At what thickness of a film with (010) faces does the band gap of PbO2 (Pbcn) reach 0.242 eV, within 0.020 eV? Calculations with PBEsol in the unnamed plane-wave code are used to answer this. The available settings are limited to 5.9, 8.9, 11.9 and 14.8 Å.

At 8.9 Å, the first run yields 0.322 eV.
The value is above the target. Since a single run gives no direction, a second run follows at 14.8 Å, with 0.160 eV.
The runs at 8.9 Å and 14.8 Å lie on either side of the target. At 11.9 Å, between them, the value is 0.233 eV.
The result lies within the tolerance, so the search stops here.